Control of the volume per atom of Cu3Ag3Sn2 (Pmm2) by the share of Cu replaced by Pd

For Cu3Ag3Sn2 (Pmm2), the share of Cu replaced by Pd is sought at which the volume per atom comes to 16.616 Å³ within 0.030 Å³. The runs use PBEsol in the unnamed code. Calculations are available only at the following settings: 0, 33.3, 50, 83.3 and 100 %.

The first run, at 50 %, gives 16.441 Å³. Since the value is too low and its trend unknown, a second run is made at 0 %. It yields 16.132 Å³. A linear estimate from the last two runs points to about 78 %. The closest setting available is 83.3 %, which gives 16.628 Å³. With this value inside the tolerance, the search is complete after three runs.